Here the pressure is varied until the Fermi velocity of ScTiN2 (P4/mmm) comes to 7.09 ×10⁵ m/s, allowing 0.02 ×10⁵ m/s either way. Each run is an LDA calculation in GPAW 26.7.0. Only the following settings can be run: 0, 5, 10 and 15 GPa.

A first run at 15 GPa comes out at 7.15 ×10⁵ m/s. At an end of the range, the first value was too high. There is nothing further out to try, so the search steps inward to 10 GPa, where the value is 7.04 ×10⁵ m/s. The search ends without a match. Settings 10 GPa and 15 GPa are neighbours, and their results bracket 7.09 ×10⁵ m/s, yet both fall outside the tolerance. Of the two, 10 GPa comes closest at 7.04 ×10⁵ m/s. Interpolating linearly between them puts the target at roughly 12.3 GPa.